Searching among crystals that contain tin for a chosen formation energy

The search covers 11 crystals that contain tin. The target is a formation energy of -0.64 eV/atom with a tolerance of 0.07 eV/atom, and each candidate is calculated singly with PBE in VASP. The table below lists the volume per atom for each candidate. These values come from earlier calculations.

| candidate | volume per atom (Å³) |
|---|---|
| Dy2Ni2Sn (P4/mbm) | 19.79 |
| Ge2SnTe3 (Cm) | 30.27 |
| Si2Ge5Sn3 (R3m) | 26.69 |
| NiSn4 (Ccce) | 23.45 |
| Zn4SiGe2SnN8 (P1) | 11.95 |
| AlGaIn2Sn8P4 (P-6m2) | 24.76 |
| Hf4AlNi4Sn (P4/m) | 16.54 |
| SmCo2Sn2 (P4/nmm) | 19.73 |
| Si2Ge3Sn (I-4m2) | 24.33 |
| ZrRuSn2O6 (R3m) | 13.83 |
| Ba2CaSn3O9 (P4/mmm) | 14.27 |

Earlier results for crystals that contain tin show that a larger volume per atom mostly goes with a higher formation energy. This trend guides the choice of candidates. The search starts with ZrRuSn2O6, which gives -1.68 eV/atom. Too low a value calls for a larger volume per atom. The candidate NiSn4, with 23.45 Å³, is calculated next and gives -0.10 eV/atom. Fitting a straight line through the last two results points to a volume per atom of about 20.16 Å³. Dy2Ni2Sn is the closest candidate left, at 19.79 Å³, and gives -0.60 eV/atom. With this result the sought crystal is found. The search is complete.